Sought is the biaxial strain in the (001) plane at which SnSiO4 (P-42_1m) has a density of 5.790 g/cm³, within 0.009 g/cm³. Calculations with MACE-MPA-0 in MACE are used. Calculations can be carried out only at -0.75, 0, +0.75 and +1.5 %.

A first run is made at 0 %, giving 5.734 g/cm³. It is known that stretching a crystal usually lowers its density. With the current value too low, −0.75 % was therefore chosen next, and 5.795 g/cm³ was obtained. The target of 5.790 g/cm³ is thus met within the tolerance, and the search is concluded after two runs. An exact 5.790 g/cm³ would correspond to about −0.689 %, as interpolated between the runs.